For LiF (wurtzite), the biaxial strain in the (0001) plane is varied until the band gap reaches 12.12 eV, within 0.02 eV. Each value comes from G0W0@PBE in VASP 6.6.1. Structure relaxation was done earlier, with PBEsol. The calculations can be run at -2, -1, 0, +1 and +2 % and at no other settings.

The search begins at +1 %, with a result of 11.91 eV.

This falls short of the target. A run at 0 % is needed to see which way to go, and it yields 12.01 eV.

A straight line through the last two runs reaches the target at about −1.1 %. The nearest available setting is −1 %, which gives 12.12 eV.

This is within the tolerance, so the search ends.